The search covers 9 films that contain silicon. Target: an ionisation energy of 5.371 eV, within 0.100 eV. Each candidate is calculated in turn, with PBEsol in Quantum ESPRESSO 7.5.

Each candidate has a mean nearest-neighbour distance from earlier calculations. These are listed below.

```
candidate	crystal structure	film	mean nearest-neighbour distance (Å)
CaAl2Si2(11-20)	P-3m1	8.3 Å	2.564
SiGeO4(001)	P2_1	21.1 Å	1.653
Li2CdSiO4(100)	C2/m	19.2 Å	1.890
In2Si2O7(110)	C2/m	15.6 Å	1.723
SiGeN2O(001)	P2_1	9.6 Å	1.701
MgSiN2(100)	Pna2_1	10.6 Å	1.782
Si5Se2O8(001)	–	9 Å, Se at the surface	1.681
SrSiN2(010)	P2_1/c	7.3 Å	1.889
TiSiO4(100)	Pmn2_1	4.2 Å	1.708
```

The choice is guided by earlier results for films that contain silicon. There, a larger mean nearest-neighbour distance usually means a lower ionisation energy.

The search starts with SiGeO4(001). The result is 8.058 eV.

The value lies above the target. A candidate with a larger mean nearest-neighbour distance is needed. Li2CdSiO4(100), at 1.890 Å, gives 2.705 eV.

By a linear estimate, the target lies near a mean nearest-neighbour distance of 1.772 Å. The next candidate is MgSiN2(100) (1.782 Å), the closest left. It gives 4.836 eV.

The linear estimate calls for a mean nearest-neighbour distance near 1.755 Å. The closest remaining candidate is In2Si2O7(110), with 1.723 Å. The result is 7.308 eV.

The search is complete, with four runs made in total. It did not find the wanted crystal. Its mean nearest-neighbour distance should be between 1.723 Å and 1.782 Å, judging by the results and the search rule. The untried candidates all lie outside that range. MgSiN2(100)'s result of 4.836 eV was the closest.